At which pressure does the volume per atom of Hf3Ru3BiAsP (P-6) come to 16.83 Å³, within 0.05 Å³? This is determined with PET-OMat-S in UPET. Calculations are available for 0, 2.5, 5 and 10 GPa only.

The search is started at 0 GPa, which gives 17.36 Å³. So far the value is too high. 2.5 GPa is tried next, since pressure lowers the volume per atom. It gives 17.08 Å³. Linear estimation from the last two results gives about 4.7 GPa. At 5 GPa, the nearest setting available, 16.84 Å³ is obtained. The target is thus met within the tolerance after three runs.

The complete sequence of runs is given in the table below.

\begin{tabular}{lr}
\hline
pressure (GPa) & volume per atom (Å³) \\
\hline
0 & 17.36 \\
2.5 & 17.08 \\
5 & 16.84 \\
\hline
\end{tabular}